At which biaxial strain in the (001) plane does the minimum direct gap of AlCuSiSe4 (I-4) reach 1.569 eV, within 0.010 eV? We answer this with calculations using PBE in Quantum ESPRESSO 7.5. The runs are limited to -3, -1.5, 0, +1.5 and +3 %.

We start at 0 %. The result is 1.656 eV. The result is above the target. We do not yet know the direction. A second run at −1.5 % gives 1.687 eV. The last two runs give a linear estimate of about +4.2 %. The nearest available setting is +3 %. There we get 1.479 eV. Draw a straight line through the last two results. It meets the target near +1.1 %. The closest setting we can use is +1.5 %, which gives 1.568 eV. This result matches 1.569 eV within the tolerance. So the search is complete.

The next table collects the runs described so far. They are listed in the order they were made.

```
strain (%)  minimum direct gap (eV)
0                             1.656
−1.5                          1.687
3                             1.479
1.5                           1.568
```